Search of crystals that contain carbon for a given minimum direct gap

Target: minimum direct gap of 8.64 eV, tolerance 0.09 eV, among 14 crystals that contain carbon. Minimum direct gap is computed per candidate, using HSE06 in VASP. Structures were relaxed beforehand with r2SCAN. The table lists the known mean atomic mass of each candidate.

| candidate | structure | mean atomic mass (u) |
|---|---|---|
| LuAl2CNO | R-3m | 45 |
| YAl3C3 | P6_3/mmc | 29 |
| SrMgC4 | Cmmm | 27 |
| Si7PbC8 | F-43m | 31 |
| SiC | P4_2/mnm | 20 |
| CuTeCN | P6_3mc | 54 |
| Si4GeC5 | P3m1 | 25 |
| Cs2PtC2 | P-3m1 | 97 |
| ScInC3N6 | Cm | 25 |
| Zr2HfSiC4 | P3m1 | 55 |
| CO2 | P6_222 | 15 |
| LuScC3N6 | Cm | 31 |
| SiCO4 | P-3m1 | 17 |
| Al6C3N2 | R-3m | 21 |

Earlier results for crystals that contain carbon show that a higher mean atomic mass mostly comes with a smaller minimum direct gap. This guides the choice of candidate.

CuTeCN is run first and gives 2.42 eV. The result is below target, so CO2, with a lower mean atomic mass of 15 u, is next. It gives 8.62 eV. Match found after two runs: this is the crystal that was sought.